The question here is at which pressure the volume per atom of Ge4TeSeS2 (I-4m2) reaches 20.23 Å³, within 0.10 Å³. I answered it with PBE calculations in GPAW. I should say that runs are possible at 0, 2, 4 and 8 GPa and at nothing in between.

The first run, at 2 GPa, gave 21.82 Å³. Up to now the value is too high. It is known that pressure lowers the volume per atom. Following that, the search moves on to 8 GPa, where the result is 20.18 Å³. That meets the target within the tolerance, so there was no need to go further. In all, the search used two runs. An interpolation between the runs suggests that exactly 20.23 Å³ would be reached near 7.82 GPa.